Here we look for a biaxial strain in the (0001) plane that brings the mean nearest-neighbour distance of MgZnO2 (P3m1) to 2.0023 Å. The tolerance is 0.0008 Å. The runs use PW91 in SIESTA. Pick from -1, -0.5, 0, +0.5 and +1 %. Those are the only settings we can run.

First run: at 0 %, we get 1.9978 Å.

With the value too low, we look to what we know: stretching a crystal usually moves its atoms apart. This points to +0.5 %, which gives 2.0019 Å.

That is within the tolerance, so the search stops here.